Which pressure brings the product of resistivity and mean free path of Mo (bcc) to 5.768 ×10⁻¹⁶ Ω m², within 0.010 ×10⁻¹⁶ Ω m²? Calculations with WC, carried out in FLEUR MaX-R8.1, settle this. The structures used here come from an earlier relaxation with PBEsol. Calculations can be run only at the settings 0, 2.5, 5, 7.5 and 10 GPa.

At 5 GPa, the calculation yields 5.696 ×10⁻¹⁶ Ω m². This is too low. One run does not show which way to go, so a second run follows at 7.5 GPa. It gives 5.625 ×10⁻¹⁶ Ω m².

By a linear estimate, the target lies at about 2.5 GPa. The closest setting we can use is 2.5 GPa, which gives 5.765 ×10⁻¹⁶ Ω m². The tolerance is satisfied. The search therefore ends.